Let's find the biaxial strain in the (010) plane at which the density of WMo (Cmmm) hits 14.11 g/cm³, within 0.04 g/cm³. We use Quantum ESPRESSO with PBE for each run. The list of possible settings is short: 0, +1.5, +3 and +4.5 %. Nothing outside that list can be run.

Starting at +1.5 %, we get 14.33 g/cm³. The value so far is too high. We know that stretching a crystal usually lowers its density, so the next setting should be on the side this points to. That is +4.5 %, and it gives 13.87 g/cm³. The linear estimate from the last two runs is about +2.9 %. We take +3 %, the nearest setting we have, which gives 14.09 g/cm³. This result is close enough to the target of 14.11 g/cm³, which ends the search.